Task: among 10 sheets that contain antimony, find one whose minimum direct gap is 0.499 eV, within 0.050 eV. Candidates are computed one after another. We use PBE+D3(BJ) in the unnamed code. From earlier calculations we have the following mean nearest-neighbour distances.

| candidate | form | mean nearest-neighbour distance (Å) |
|---|---|---|
| BiSbS2I2 | single layer | 2.76 |
| ScSbTe3 | 3 layers | 2.91 |
| Sb4Te4SeS | 2 layers | 2.84 |
| BiSbSe3 | 2 layers | 2.86 |
| Bi2Sb2Te5Se | 3 layers | 3.03 |
| BiSb3Te3Se3 | 2 layers | 2.93 |
| BiSbN2F2 | single layer | 2.09 |
| MgSbSe3 | 2 layers | 2.56 |
| Bi3SbTe5Se | 2 layers | 3.00 |
| ScSbTeSe2 | single layer | 2.80 |

Among sheets that contain antimony, a larger mean nearest-neighbour distance mostly goes with a smaller minimum direct gap. Earlier results show this. We use it to pick the next candidate.

BiSbSe3 is calculated first. Its minimum direct gap is 0.428 eV. The value is too low. We choose Sb4Te4SeS, whose mean nearest-neighbour distance is smaller, at 2.84 Å. It returns 0.511 eV. This crystal is the one we were looking for. The search ends.